## Crystals of space group P2/m: selection by volume per atom

This search looks for a crystal among 11 crystals of space group P2/m whose volume per atom comes to 13.59 Å³, to within 0.80 Å³. Each is calculated in turn with PBE in VASP. The table lists the known mean atomic mass of each candidate.

| candidate | mean atomic mass (u) |
|---|---|
| SrAlO4 | 29.8 |
| Bi | 209.0 |
| Sb5P2 | 95.8 |
| SnH2 | 40.2 |
| SiSn4 | 100.6 |
| BP2 | 24.3 |
| BaIn2As2 | 103.4 |
| Si2N | 23.4 |
| GaBiSe4 | 99.1 |
| PdPt3Se8 | 110.3 |
| H | 1.0 |

For crystals of space group P2/m, a higher mean atomic mass has mostly gone with a larger volume per atom in earlier results. That trend steers the selection.

First candidate: H. Volume per atom: 6.60 Å³. The result is below target, so SnH2, with a higher mean atomic mass of 40.2 u, is next. It gives 13.15 Å³. This crystal meets the target within tolerance. The search stops here.